The task was to find which of 11 crystals with the cubic perovskite structure that contain fluorine had a lattice parameter a of 4.26 Å, within 0.03 Å. The lattice parameter a was calculated with LDA in VASP for one candidate at a time.

The table below gives the mean atomic mass of every candidate, which was known before the search.

```json
[
  {"candidate": "CsSnF3", "mean atomic mass (u)": 62},
  {"candidate": "CsCdF3", "mean atomic mass (u)": 60},
  {"candidate": "RbNiF3", "mean atomic mass (u)": 40},
  {"candidate": "CsPbF3", "mean atomic mass (u)": 79},
  {"candidate": "RbMgF3", "mean atomic mass (u)": 33},
  {"candidate": "RbAgF3", "mean atomic mass (u)": 50},
  {"candidate": "RbZnF3", "mean atomic mass (u)": 42},
  {"candidate": "RbCuF3", "mean atomic mass (u)": 41},
  {"candidate": "CsSrF3", "mean atomic mass (u)": 56},
  {"candidate": "RbMnF3", "mean atomic mass (u)": 39},
  {"candidate": "KZnF3", "mean atomic mass (u)": 32}
]
```

Among crystals with the cubic perovskite structure that contain fluorine, a higher mean atomic mass had mostly come with a larger lattice parameter a in earlier results, so this trend was followed when picking candidates.

The search began with CsPbF3. Its lattice parameter a came out as 4.73 Å. The value was too high. The next candidate therefore had a lower mean atomic mass: CsSrF3, with 56 u, which gave 4.66 Å. This was too high, so a crystal with a lower mean atomic mass was chosen next: RbMnF3, whose mean atomic mass was 39 u. It gave 4.12 Å. The last two results, joined by a straight line, pointed to a mean atomic mass of about 43 u. The next candidate was therefore RbZnF3, with 42 u, and it gave 4.03 Å. The result for RbZnF3 did not follow the rule of thumb and moved away from the target. Other factors besides the mean atomic mass must have played a part, and the search went on. Since the result was below the target, I moved to a higher mean atomic mass and took RbAgF3 (50 u). This gave 4.25 Å. This matched the target of 4.26 Å, and the search was stopped.